# Which of the films that contain arsenic came closest to the wanted electron affinity

In this example we had 9 films that contain arsenic and wanted to find one with an electron affinity of 3.244 eV, within 0.040 eV. We calculated the electron affinity with revPBE in SIESTA 5.4.2, one candidate at a time. Before these calculations, the crystal structures had been relaxed with PBEsol.

Earlier calculations had given us the band gap for each candidate. The table below lists them.

```
candidate	crystal structure	film	band gap (eV)
AlGaInAs3(010)	Cm	4.1 Å	1.79
MgSnAs2(11-20)	R3m	4.3 Å	1.36
NaLiAsPN4(100)	I-4	9.9 Å	1.29
Ga3SbAs2(010)	Imm2	12.3 Å	0.68
In2AsN(11-20)	P3m1	7.7 Å	0.49
Tl3AsSe3(11-20)	R3m	4.9 Å	1.82
AlAs(10-10)	wurtzite	13.9 Å	1.56
Al2GaIn3As3P3(010)	Cm	12.3 Å	1.22
InAs(110)	zinc blende	4.3 Å	1.69
```

We used a trend seen in earlier results for films that contain arsenic: those with a larger band gap mostly had a smaller electron affinity. This guided which candidate we picked. We started with AlAs(10-10). Its electron affinity was 3.604 eV. The result was above the target. We therefore picked Tl3AsSe3(11-20), with a larger band gap of 1.82 eV, and got 2.447 eV. The last two results defined a straight line, which met the target at a band gap of about 1.64 eV. We chose InAs(110) (1.69 eV) as the closest match and obtained 3.247 eV. Its result fell within the tolerance of the target, and we ended the search after three runs.